## Finding the biaxial strain in the (0001) plane that gives Zn2GeSnO6 (R3) a chosen mean nearest-neighbour distance

Task: find the biaxial strain in the (0001) plane that gives Zn2GeSnO6 (R3) a mean nearest-neighbour distance of 1.959 Å, within 0.001 Å. The answer comes from MACE-MPA-0 calculations done in MACE 0.3.16. The search is limited to the settings -1.6, -0.8, 0, +0.8 and +1.6 %, since runs are possible there and nowhere else.

A first run at 0 % gives 1.966 Å.

The current result is too high, and stretching a crystal usually moves its atoms apart. The search therefore continues with -1.6 %, which gives 1.952 Å.

Drawing a straight line through the last two results puts the target near -0.80 %. The next run is at -0.8 %, the nearest setting available, and gives 1.959 Å.

That lies within the tolerance around the target of 1.959 Å. The search stops here.

The table below lists every run described above, in the order in which it was made.

```
strain (%)  mean nearest-neighbour distance (Å)
0                                         1.966
-1.6                                      1.952
-0.8                                      1.959
```